Suppose we want the mean nearest-neighbour distance of VReS4 (single layer) to be 2.4006 Å, within 0.0070 Å. At which share of S replaced by Se does this happen? We find out through calculations with PBE, run in VASP. Only 0, 25, 50, 75 and 100 % are available as settings for the runs, and any answer must be chosen from among them.

Our first calculation, at 0 %, yields 2.3551 Å. Since the first run sat at the edge of the available settings and its value was too low, all remaining candidates lie on one side. Of these, 50 % comes next, and it gives 2.3983 Å. This is close enough to 2.4006 Å to count as a match, so no further runs are needed. In total we made two runs.